The question addressed is which of 10 crystals of four elements reaches a volume per atom of 11.5 Å³, within 0.6 Å³. The volume per atom is obtained candidate by candidate from PET-OMat-S calculations in UPET 0.3.1. The candidates are listed below together with their mean atomic mass, which is known beforehand.

| candidate | mean atomic mass (u) |
|---|---|
| TiNb2CrN4 (P2/m) | 42.7 |
| Y3Sc2GaN6 (P2/m) | 42.5 |
| Ti3Nb3SiGe2 (P-62m) | 66.2 |
| KLaSiS4 (P2_1/m) | 47.8 |
| Sc2CuSiN4 (P-6m2) | 29.7 |
| KNdMgHg (F-43m) | 102.1 |
| Al3CoNiCu (Amm2) | 43.7 |
| Ti2WSiC4 (P3m1) | 44.5 |
| Ga3InAs2N2 (Pm) | 62.7 |
| HfTi2AlN (Cmcm) | 63.0 |

The choice of candidates is guided by earlier results for crystals of four elements, in which a higher mean atomic mass mostly accompanies a larger volume per atom. The first calculation, for KNdMgHg, gives 31.2 Å³. This is too high, so a crystal with a lower mean atomic mass is taken next. The choice is Al3CoNiCu, with a mean atomic mass of 43.7 u, and it gives 12.3 Å³. A linear estimate from the last two results places the target near a mean atomic mass of 41.2 u. The nearest remaining candidate is Y3Sc2GaN6, with 42.5 u, which yields 13.1 Å³. For Y3Sc2GaN6 the result departs from the target rather than approaching it. The mean atomic mass therefore cannot be the sole guide, and further candidates are examined. As the result exceeds the target, the next candidate should have a lower mean atomic mass. Sc2CuSiN4, at 29.7 u, is chosen and yields 11.8 Å³. This crystal therefore meets the target of 11.5 Å³, and the search concludes after four runs.